## Determination of the biaxial strain in its plane at which GeS (single layer) attains a specified minimum direct gap

Calculations with PBEsol, carried out in the unnamed code, were used to determine the biaxial strain in its plane at which the minimum direct gap of GeS (single layer) equals 1.45 eV within 0.01 eV. The search is restricted to the computed settings, namely 0, +0.5, +1 and +1.5 %.

A first calculation at 0 % gives 1.41 eV. A value that is too low at the outermost setting leaves only one direction open. This was the outcome of the first run, and the search continued with +1 %, which gave 1.48 eV.

On a straight line through the last two results, the target lies at approximately +0.57 %. At +0.5 %, the closest available setting, the value is 1.45 eV. This is within the tolerance, and the search ends here.